The aim was to find the biaxial strain in the (001) plane at which the band gap of GaAl3N4 (P-43m) reached 3.90 eV, within 0.01 eV. This was determined by calculations with SCAN in GPAW 26.7.0. Structural relaxation had been carried out separately, with PBEsol, prior to these calculations. No settings other than -3, -2, -1 and 0 % could be used for the runs.

A first calculation was carried out at 0 % and gave 4.02 eV. Because the opening run sat at an extreme of the range and its result exceeded the target, the search continued from the one side left open. Setting −1 % was tried next and yielded 3.96 eV.

Drawing a straight line through the two most recent results gave an estimate of about −2.0 %. At −2 %, the nearest setting available, the value was 3.90 eV. This met the target of 3.90 eV within the tolerance, and no further runs were made.